Volume per atom of MgGeN2 (R3m) tuned by biaxial strain in the (0001) plane

Aim of this series: the biaxial strain in the (0001) plane giving MgGeN2 (R3m) a volume per atom of 12.48 Å³ within 0.02 Å³, found from runs with PET-OMat-S in UPET. Only the settings -0.75, 0, +0.75 and +1.5 % were available for runs.

Started at 0 %. Result: 12.32 Å³. The value so far was too low. Since stretching a crystal usually gives it more volume, the next run used +1.5 %, on the side this pointed to, and gave 12.62 Å³. From a straight line through the last two points, the target lay at about +0.80 %. At +0.75 %, the nearest available setting, the result was 12.47 Å³. The result lay within the tolerance, so the search stopped there.